**Which of the crystals of two elements has the wanted band gap**

Search among 11 crystals of two elements for one with a band gap of 2.749 eV, with a tolerance of 0.200 eV. The band gap of each candidate is calculated in turn, with TASK in VASP. Structures were relaxed beforehand with HSE06.

Already available for every candidate is the mean atomic mass, listed here.

| candidate | structure | mean atomic mass (u) |
|---|---|---|
| InI | Cmcm | 120.9 |
| BaO2 | I4/mmm | 56.4 |
| TlCl | rock salt | 119.9 |
| AlN | zinc blende | 20.5 |
| CdTe | zinc blende | 120.0 |
| MgS | wurtzite | 28.2 |
| HfS2 | Pca2_1 | 80.9 |
| ZrO2 | rutile | 41.1 |
| MgO | rock salt | 20.2 |
| TiO2 | I4_1/amd | 26.6 |
| MgSe | wurtzite | 51.6 |

Among crystals of two elements, a higher mean atomic mass has mostly gone with a smaller band gap in earlier results, so the choice is made with that in mind.

The search starts with MgO, whose band gap comes out at 7.312 eV. The result lies above the target, so the search moves to a higher mean atomic mass. InI, at 120.9 u, gives 2.623 eV. This is the crystal we were looking for, so the search stops here.